## Tuning the density of AlIn4P5 (R3m) by varying the biaxial strain in the (10-10) plane

At which biaxial strain in the (10-10) plane does the density of AlIn4P5 (R3m) come to 4.09 g/cm³, within 0.01 g/cm³? This is found out here by a series of calculations with PBE, carried out in VASP. Calculations can be run only at the following settings: -2.4, -1.2, 0, +1.2 and +2.4 %.

The first run is made at 0 %, and a value of 4.22 g/cm³ is obtained.

A value that is too high has been obtained. As stretching a crystal usually lowers its density, the next run is made at +2.4 %. This run yields 4.09 g/cm³. The difference from the target, 4.09 g/cm³, is now within the tolerance, so the search can be ended.